**Which of the crystals that contain titanium meets a set density**

We search 16 crystals that contain titanium for one with a density of 4.36 g/cm³, within 0.20 g/cm³, computing candidates one by one with PBE in GPAW.

Known values of mean atomic mass for all candidates:

| candidate | structure | mean atomic mass (u) |
|---|---|---|
| HfTiS4 | I-4m2 | 59.10 |
| TiO2 | P4_2/nmc | 26.62 |
| HfTiO4 | Cmmm | 48.39 |
| TiTaN2 | P-6 | 64.21 |
| Hf4TiSiGeSnO16 | Pmmm | 51.55 |
| TiTaNbC3 | I4mm | 59.63 |
| TiTaC2 | P-6m2 | 63.21 |
| TiNbWN3 | Imm2 | 61.11 |
| ZrTiSn2O6 | R3m | 47.25 |
| TiGeO4 | Pmn2_1 | 30.75 |
| Ti2Pt2SeS7 | Cm | 65.77 |
| Ti2AlPt2P | R3m | 90.64 |
| Ti4TeSe3 | P-6m2 | 69.50 |
| TiZn2SiO6 | P4/mmm | 30.27 |
| TiCo2Mo2Si3 | Cmcm | 55.24 |
| Ba2SrHf2TiO9 | Cmmm | 60.74 |

For crystals that contain titanium, earlier results mostly pair a higher mean atomic mass with a higher density. Candidates are picked with this in mind.

First up is TiZn2SiO6: 4.97 g/cm³. The value lies above the target. Next is TiO2, whose mean atomic mass of 26.62 u is lower, and it gives 4.33 g/cm³. That matches the target of 4.36 g/cm³, and the search among crystals stops here.